The question is at which strain along [001] under uniaxial stress the transverse strain of MgZn3O4 (Pm) reaches -0.371 %, within 0.050 %. We answer it with PET-OMat-S calculations in UPET. The available runs are at -1.5, -0.75, +0.75 and +1.5 % only.

At -1.5 % the result is 0.496 %. So far the result is too high. The physics helps here: a crystal that is stretched in one direction usually shrinks across it. Following that, we run -0.75 % and obtain 0.246 %. Fit a straight line to the last two results and the target lands at roughly +1.10 %. At +0.75 %, the nearest setting, we get -0.250 %. That step went the right way but not far enough, so we go on to +1.5 %. It gives -0.503 %. +0.75 % and +1.5 % are neighbouring settings, and the target of -0.371 % lies between their results. Neither result is within the tolerance, though. The closer one is +0.75 %, at -0.250 %. A straight line between the two results reaches -0.371 % at about +1.11 %.